Which of 10 crystals of space group P-4m2 has an effective electron mass of 0.156 mₑ, within 0.030 mₑ? The effective electron mass is calculated with LDA in VASP, one candidate at a time.

The band gap of each candidate is known from earlier calculations, as listed below.

```
candidate      band gap (eV)
ZrHf4TiSi2O16            4.0
Hf4TiSi2SnO16            3.8
AlInAs2                  0.7
SiPbS4                   0.4
InAlSb2                  0.6
ZrGeO4                   1.1
In6AsP5                  0.4
Al3GaSb4                 0.8
Cd2TeSe                  0.4
Al6AsP5                  1.3
```

Earlier results for crystals of space group P-4m2 show that those with a larger band gap mostly have a larger effective electron mass. This guides the choice.

Starting with Cd2TeSe gives 0.039 mₑ. Below target, so the search moves to a larger band gap: InAlSb2 at 0.6 eV gives 0.042 mₑ. Too low. Turning to a larger band gap, the next candidate is AlInAs2 (0.7 eV), which gives 0.056 mₑ. With the value too low, Al3GaSb4 is tried next for its larger band gap of 0.8 eV. Result: 0.141 mₑ. With a result matching 0.156 mₑ, this crystal is the one looked for. It took four runs.